Finding a chosen minimum direct gap among crystals that contain indium

Question: which of 11 crystals that contain indium has a minimum direct gap of 1.519 eV, within 0.100 eV? The minimum direct gap is calculated for one candidate at a time, with HSE06@PBE in GPAW 26.7.0. Relaxation of the structures was done separately, with PBE, before the runs listed here.

For each candidate the table gives the mean atomic mass, which is known beforehand.

```
candidate,structure,mean atomic mass (u)
Ga5InAs3P3,P31m,65.09
CsHf2InO6,P4/mmm,70.07
Cs4NbInBr12,R-3m,94.35
GaIn2BP4,Pm,54.26
Al5InN6,P3m1,27.81
AlIn3P4,Amm2,61.92
InHgAsS3,Cc,81.09
YInSi2O7,C2,33.81
Na2In2GeS6,Cc,49.15
Mg2AlGaIn2O8,Pm,35.92
Al5InP6,P31m,36.30
```

Guide for the choice: in earlier results for crystals that contain indium, a higher mean atomic mass mostly comes with a smaller minimum direct gap.

The first calculation, for Al5InN6, gives 2.505 eV.

Since the value is too high, a crystal with a higher mean atomic mass is chosen next. This is Na2In2GeS6, with 49.15 u, and it gives 3.250 eV.

Contrary to the guide, Na2In2GeS6 gives a result further from the target. The search goes on with the mean atomic mass as a rough pointer only. To bring the value down, InHgAsS3 is chosen (mean atomic mass 81.09 u, higher). Result: 1.555 eV.

This is the crystal that was looked for, so the search stops here.